Among 11 crystals of space group P6_3/mmc, we look for a minimum direct gap of 1.2 eV within 0.1 eV, computing each candidate with PBE+D3 in CP2K 2026.2.

Earlier calculations give the volume per atom for every candidate, as the following table shows.

```
candidate  volume per atom (Å³)
LiCuS                      14.4
GaTe                       31.2
AlAgO2                     11.1
InTe                       36.7
SrO                        20.5
GaAgO2                     12.4
K3Sb                       43.5
GaInO3                     12.0
AgBiO2                     19.1
LaAgO2                     19.7
NaS                        22.0
```

Among crystals of space group P6_3/mmc, a larger volume per atom has mostly gone together with a smaller minimum direct gap in earlier results, and the search makes use of this.

We start with K3Sb. The calculation gives 0.5 eV. To raise the result, we pick InTe, whose volume per atom is smaller at 36.7 Å³. The calculation gives 0.2 eV. With InTe we move away from the target despite its volume per atom. We keep searching. Since the result is too low, we go to a smaller volume per atom: NaS, at 22.0 Å³, gives 1.2 eV. With its value inside the tolerance around the target of 1.2 eV, this crystal completes the search after three runs.